**Finding the share of S replaced by Se at which MoS2 (R3m) reaches a target density**

The question is at which share of S replaced by Se the density of MoS2 (R3m) reaches 5.199 g/cm³, within 0.100 g/cm³. We answer it with PBE+D3(BJ) calculations in GPAW. Only 0, 25, 50, 87.5 and 100 % are possible settings for a run here.

The first calculation is at 100 %, and it gives 7.159 g/cm³. The first run used an end of the available range and gave a value above the target. Only settings on one side remain, so 87.5 % is run next. It gives 6.930 g/cm³. Right direction, too short a step. At 25 %, further on, we get 5.690 g/cm³. A straight line through the last two runs reaches the target at about 0 %. The nearest available setting is 0 %, and it gives 5.163 g/cm³. This is close enough to 5.199 g/cm³, within the tolerance. The search ends after four runs.